# Screening crystals that contain arsenic by density of states near the Fermi level

Goal: among 12 crystals that contain arsenic, one with a density of states near the Fermi level of 0.451 states/eV per atom, within 0.020 states/eV per atom. Candidates run one by one with TPSS in VASP 6.6.1. The input structures are r2SCAN relaxed structures. Each candidate with its known mean atomic mass:

```
candidate,structure,mean atomic mass (u)
ScAl2InAs4,P4/mmm,64
Nb2GeAs,P6_3/mmc,83
SrPd2As2,I4/mmm,90
NbWAs2P2,Cm,81
TaNb3AsP3,Cm,78
Sr2Ti2As2OF2,I4/mmm,53
CoPtAsP,Pmm2,90
Nb2BAs,P6_3/mmc,68
In3AsPN,P3m1,77
Ta2Nb3As5,C2/m,102
Ga3AsPN,P3m1,55
InAs,rock salt,95
```

In earlier results for crystals that contain arsenic, the density of states near the Fermi level is mostly higher when the mean atomic mass is higher. This is used to pick candidates.

Sr2Ti2As2OF2 first: 0.401 states/eV per atom. That is too low, so the next candidate has a higher mean atomic mass: Ga3AsPN, with 55 u. It gives 0.079 states/eV per atom. Ga3AsPN moved away from the target, against the rule of thumb, so mean atomic mass is not all that counts. The search continues. We need a higher result, which points to a higher mean atomic mass. NbWAs2P2, with 81 u, gives 0.464 states/eV per atom. This is the crystal sought, found after three runs.